## A crystal with a set band gap, chosen from crystals of three elements

This section searches 12 crystals of three elements for one whose band gap is 6.53 eV, within 0.20 eV. Each candidate is calculated in turn with HSE06 in VASP. Before these calculations, the structures were relaxed with PBEsol.

The candidates are listed below together with their known mean atomic masses.

```
candidate              mean atomic mass (u)
Ni2TeS (Cm)                            69.3
ZrSiTe (P4/nmm)                        82.3
SrZrO3 (Imma)                          45.4
NaLiSe (half-Heusler)                  36.3
ZnCd3S4 (Amm2)                         66.4
GaBSb2 (P-4m2)                         81.0
Ca4OF6 (P4_2/nmc)                      26.4
Ga2AsP (I-42d)                         61.3
Ba3In2O6 (I4/mmm)                      67.1
Rb4ZrSe4 (P-43m)                       83.2
NbAlO4 (P2_12_12)                      30.6
MgSc2S4 (spinel)                       34.6
```

Since earlier results for crystals of three elements show that those with a higher mean atomic mass mostly have a smaller band gap, the mean atomic mass of each candidate offered a guide to where its band gap would lie. For the first candidate, Ba3In2O6, the calculated band gap is 2.29 eV. The result is too low. Turning to a lower mean atomic mass, the next candidate is Ca4OF6 (26.4 u), which gives 6.52 eV. This is the crystal sought, since its result meets the target of 6.53 eV.